Our goal is a crystal with an ionisation energy of 5.08 eV, within 0.10 eV, chosen from 12 films that contain barium. The calculations use PBEsol in VASP, and we run them for one candidate at a time.

Earlier calculations give us the band gap of every candidate. These values are collected in the following table.

```
candidate,crystal structure,film,band gap (eV)
BaIF(100),P4/nmm,11.5 Å,3.66
BaPbO3(100),I4/mcm,6.0 Å,0.90
Ba9Sc2GaN9(0001),–,"8 Å, Sc at the surface",0.37
BaSrBi(100),Imm2,5.1 Å,0.19
BaLi4P2(110),I4_1/amd,8.2 Å,0.21
BaLiTeF(100),P4/nmm,6.7 Å,1.65
BaCl2(010),Pnma,9.3 Å,5.05
BaCdPF(100),P4/nmm,6.4 Å,0.74
BaSnO2(010),P2_1/c,16.4 Å,1.72
BaSrTe2(110),–,"9 Å, Ba at the surface",1.46
BaTe3(100),P-42_1m,11.9 Å,0.92
Ba2ZrS4(100),I4/mmm,7.4 Å,0.92
```

Among films that contain barium, a larger band gap mostly goes together with a higher ionisation energy, as earlier results show. This gives us a useful hint for choosing the next candidate.

The first candidate is BaCl2(010). Its ionisation energy comes out as 6.69 eV.

Since the value exceeds the target, the next candidate should have a smaller band gap. The calculation for BaSnO2(010), whose band gap is 1.72 eV, gives 3.46 eV.

If we draw a straight line through the last two results, it reaches the target at a band gap of roughly 3.39 eV. The closest remaining candidate is BaIF(100) (3.66 eV), which gives 5.14 eV.

We can stop here: this crystal meets the target of 5.08 eV.